Search of crystals of two elements for a specified value of elastic constant C12

Calculations with PBE+D3 in CP2K are carried out on 12 crystals of two elements, one at a time, to find one with an elastic constant C12 of 39.4 GPa, within 3.0 GPa. The mean nearest-neighbour distance of each candidate is known from earlier calculations and is listed below.

| candidate | structure | mean nearest-neighbour distance (Å) |
|---|---|---|
| CdS | rock salt | 2.73 |
| CdS | zinc blende | 2.54 |
| BaSb2 | P6/mmm | 3.26 |
| LuS | rock salt | 2.67 |
| LaPb3 | Cu3Au type | 3.49 |
| LaIn3 | Cu3Au type | 3.36 |
| BiTe | P-3m1 | 3.13 |
| GaP | zinc blende | 2.37 |
| ZnO | wurtzite | 2.00 |
| SrO | rock salt | 2.58 |
| SiC | wurtzite | 1.89 |
| LiBr | zinc blende | 2.50 |

The selection of candidates is guided by earlier results for crystals of two elements, in which a larger mean nearest-neighbour distance mostly goes with a lower elastic constant C12.

The first calculation is carried out for ZnO and yields an elastic constant C12 of 111.0 GPa. The value lies above the target. The search therefore moves to BaSb2, whose mean nearest-neighbour distance of 3.26 Å is larger, and obtains 52.9 GPa. Being above the target, this result points to a crystal with a larger mean nearest-neighbour distance. LaPb3, whose mean nearest-neighbour distance is 3.49 Å, gives 40.7 GPa. This crystal meets the criterion, and no further candidates need to be examined.